Calculations with r2SCAN+rVV10, run in the unnamed plane-wave code, are used here to find which of 9 films with (11-20) faces that contain nitrogen has an ionisation energy of 5.326 eV, within a tolerance of 0.080 eV, testing one candidate at a time. The starting point is the band gap of each candidate, which earlier calculations have already supplied:

```
candidate,crystal structure,film,band gap (eV)
Al3GaP2N2(11-20),P3m1,8.7 Å,1.34
Al2PN(11-20),P3m1,10.5 Å,1.36
LaY4N5(11-20),R-3m,3.5 Å,1.01
YScIn2N4(11-20),–,"7 Å, Y at the surface",1.46
ZnMoN2(11-20),P6_3/mmc,5.8 Å,0.21
ScInN2(11-20),–,"7 Å, Sc at the surface",1.65
MgCN2(11-20),P6_3/mmc,8.1 Å,3.56
ZrZnN2(11-20),P3m1,8.2 Å,2.46
Y2ScGaN4(11-20),R3m,4.9 Å,0.62
```

For films with (11-20) faces that contain nitrogen, earlier results suggest a useful rule: where the band gap is larger, the ionisation energy is mostly higher too. This helps decide which candidate to try. Starting with YScIn2N4(11-20), we find an ionisation energy of 4.254 eV. The last result lies below the target, which calls for a larger band gap. The candidate MgCN2(11-20), at 3.56 eV, yields 5.327 eV. This is close enough to the target of 5.326 eV, so this crystal is the one the search was looking for, found after two runs.